For TiPd4Ge (P-6m2), we search for the pressure that brings the lattice parameter a to 4.376 Å, accepting any result within 0.003 Å. All runs use MACE-MPA-0 in MACE 0.3.16. Runs are available at 0, 3, 6 and 9 GPa and at no other settings.

The first run, at 0 GPa, gives 4.399 Å. The value obtained so far is too high. Since pressure usually shortens the lattice parameters, the next run uses 6 GPa, which gives 4.353 Å.

From the last two results, a linear estimate places the target at roughly 3.0 GPa. The run at 3 GPa, the nearest available setting, yields 4.375 Å. That is within the tolerance, and the search stops here, after three runs in total.

The table below lists every run described above, in the order in which it was made.

```
pressure (GPa)	a (Å)
0	4.399
6	4.353
3	4.375
```